**Searching crystals of space group P2_1 for a target effective hole mass**

Which of 9 crystals of space group P2_1 has an effective hole mass of 1.8 mₑ, within 0.1 mₑ? Candidates are calculated one at a time with r2SCAN using GPAW.

The table below lists the band gap of each candidate. These values come from earlier calculations.

| candidate | band gap (eV) |
|---|---|
| Ge4SnC | 0.691 |
| ZnCd3Se4 | 1.204 |
| NaAgGeS3 | 1.846 |
| LiAgGeS3 | 2.028 |
| YNbO4 | 3.376 |
| In4TeS3 | 1.479 |
| Rb2B2SeS5 | 2.428 |
| VPb2Se2ClO8 | 1.533 |
| Ge2PN3 | 1.071 |

The choice of candidate relies on earlier results for crystals of space group P2_1. In those results, the effective hole mass is mostly larger where the band gap is larger.

1. The search starts with LiAgGeS3. The result is 1.6 mₑ.
2. The result is below the target. The next candidate should have a larger band gap. That is Rb2B2SeS5, at 2.428 eV, which gives 1.5 mₑ.
3. Rb2B2SeS5 did not follow the tendency. Its result is further from the target. The band gap is not the whole story, and the search goes on. Next comes YNbO4, chosen for its larger band gap of 3.376 eV because the last result was too low, and it yields 1.8 mₑ.

This crystal meets the target. No further candidates were checked.